The aim is to find the biaxial strain in its plane at which the maximum zone-centre phonon frequency without LO shift of AlN (single layer) reaches 889 cm⁻¹, to within 6 cm⁻¹. The maximum zone-centre phonon frequency without LO shift is calculated with PBE in SIESTA 5.4.2. Calculations are available only at the following settings: -1.6, -0.8, 0, +0.8 and +1.6 %.

A first calculation at 0 % gives 855 cm⁻¹. This is too low, and one run does not show which way to move, so a second run is made at −1.6 %. It gives 916 cm⁻¹.

A straight line through the last two runs reaches the target at about −0.89 %. The nearest available setting is −0.8 %, which gives 886 cm⁻¹. The result agrees with the target of 889 cm⁻¹ within the tolerance, so the search stops here.